Target: strain normal to the plane of GaInO3 (C2/m) equal to -2.0 % within 0.2 %, varying biaxial strain in the (001) plane. Method PET-OMat-S+D3(BJ), code UPET 0.3.1. Only -3, -1.5, +1.5 and +3 % can be run, and nothing in between.

I began at -1.5 % and got 0.9 %. The value so far is too high. Since a crystal that is stretched in a plane usually gets thinner across it, the next setting to try is +1.5 %, which gives -1.0 %. A straight-line estimate through the last two runs gives about +3.1 %. Running the nearest setting, +3 %, yields -1.9 %. That is within the tolerance of the target, so the search stops here after three runs.